We set out to find which biaxial strain in the (110) plane gives CaB6 (Pm-3m) a mean nearest-neighbour distance of 1.870 Å, within 0.001 Å, by calculating with PBE in GPAW. Only certain settings are open to the calculations here, namely 0, +0.8, +1.6 and +2.4 %.

A first calculation at +2.4 % comes out at 1.884 Å.

So far the value is too high. Since stretching a crystal usually moves its atoms apart, the next setting to try is +0.8 %, which gives 1.874 Å.

A straight line through the last two runs reaches the target at about +0.16 %. The nearest available setting is 0 %, which gives 1.870 Å.

The result is within the tolerance, so the search finishes after three runs.